This section determines the biaxial strain in its plane at which TaS2 (single layer) has a minimum optical phonon frequency of 131.1 cm⁻¹, to within 0.7 cm⁻¹, using SevenNet-0 calculations in SevenNet. Only a fixed set of settings could be run, namely -1, 0, +1 and +2 %.

The first run, at 0 %, gave 125.6 cm⁻¹. The value was too low. Since one run alone does not indicate the direction, a second run followed at +2 %, giving 116.8 cm⁻¹. According to a linear estimate, the target lies at about −1.3 %. The run at −1 %, as close to this as the settings allow, gave 131.4 cm⁻¹. With this value inside the tolerance, I ended the search, having made three runs.